Finding the share of Se replaced by Te that gives ZrTiSe4 (single layer) a target lattice parameter a

The target is a lattice parameter a of 3.6980 Å for ZrTiSe4 (single layer), within 0.0070 Å. We calculate with PBE in VASP 6.6.1 to locate the share of Se replaced by Te that gives it. Runs are available at 0, 25, 50, 75 and 100 % and at no other setting.

Our first run uses 25 % and returns 3.7115 Å.

Since the value exceeds the target and one run gives no direction, we add a run at 0 %. It returns 3.6743 Å. No available setting meets the tolerance. The neighbouring settings 0 % and 25 % bracket the target of 3.6980 Å, yet both miss it. Of the two, 25 % comes closest at 3.7115 Å. Linear interpolation places the target at about 16 %.